Locating a prescribed minimum direct gap within a set of crystals that contain phosphorus

Which of 14 crystals that contain phosphorus has a minimum direct gap of 0.528 eV, within 0.090 eV? Calculations with rSCAN in GPAW 26.7.0 are run for one candidate at a time.

Earlier calculations give the mean nearest-neighbour distance of each candidate. The values are listed below.

| candidate | structure | mean nearest-neighbour distance (Å) |
|---|---|---|
| In3AsP2 | P3m1 | 2.5670 |
| Al2GaP3 | I-4m2 | 2.3675 |
| Al4AsP3 | Amm2 | 2.3797 |
| LiBeP | P4/nmm | 2.3445 |
| AlP | wurtzite | 2.3676 |
| Al3AsP2 | P3m1 | 2.3825 |
| AlGa3P4 | P3m1 | 2.3687 |
| InP | wurtzite | 2.5515 |
| Al2AsP | P-4m2 | 2.4002 |
| B3AsP2 | P3m1 | 1.9722 |
| B2SbP | P-4m2 | 2.0719 |
| Al2GaP3 | P3m1 | 2.3675 |
| In2AsP | R3m | 2.5754 |
| Ga3AsP2 | P3m1 | 2.3842 |

Earlier results for crystals that contain phosphorus show that the mean nearest-neighbour distance and the minimum direct gap mostly move in opposite directions. This trend guides the choice of candidates. The search starts with Al2GaP3 (P3m1), which gives 2.538 eV. The value exceeds the target, so the search moves to a larger mean nearest-neighbour distance. The next candidate, In2AsP, has 2.5754 Å. It yields 0.462 eV. This crystal meets the target of 0.528 eV within the tolerance. Two runs were needed in total.